Take WMoO6 (P4/mmm). We change its pressure until the mean nearest-neighbour distance is 1.881 Å, within 0.001 Å. The calculations are PBEsol, done in VASP. There are runs at 0, 2.5, 5 and 7.5 GPa. Those are the only settings we can use.

The first run is at 0 GPa. It gives 1.898 Å. The value came out too high. What we know is that pressure usually brings the atoms closer together. So 5 GPa is the sensible next step. It gives 1.885 Å.

From a straight line through the last two runs, the target sits at roughly 6.5 GPa. Running at 7.5 GPa, the closest option, gives 1.879 Å. So no available setting meets the target of 1.881 Å. The neighbours 5 GPa and 7.5 GPa bracket it. Both results miss the tolerance. The nearer one is 7.5 GPa, giving 1.879 Å. A linear estimate puts the target at about 6.7 GPa.